Finding a crystal with a wanted ionisation energy among films with (110) faces

Which of 8 films with (110) faces has an ionisation energy of 4.500 eV, within 0.100 eV? We calculate the ionisation energy for one candidate at a time with WC in SIESTA 5.4.2. The structures were relaxed beforehand with PBEsol. From earlier calculations, the candidates have these band gaps:

```
candidate      crystal structure                    film  band gap (eV)
In2AsP(110)                    –   9 Å, P at the surface          1.000
Sc3In2N5(110)               C2/m                   9.1 Å          0.749
TiRhAs(110)                    –  8 Å, As at the surface          0.167
SiGeO4(110)               C222_1                   5.0 Å          4.175
Sc2Si2O7(110)               C2/m                   5.1 Å          3.677
TiPdSi(110)         half-Heusler                  10.3 Å          0.165
SiGe(110)            zinc blende         7.9 Å, H-capped          1.240
Mg3Zn2O5(110)             I4/mmm                   4.2 Å          2.014
```

A guide for films with (110) faces: when the band gap is larger, the ionisation energy is mostly higher. Earlier results show this.

We start with Mg3Zn2O5(110), which gives 4.646 eV. This lies above the target. We move to a smaller band gap and pick SiGe(110) (1.240 eV). It gives 4.545 eV. The target was 4.500 eV, and this crystal meets it. We stop after two runs.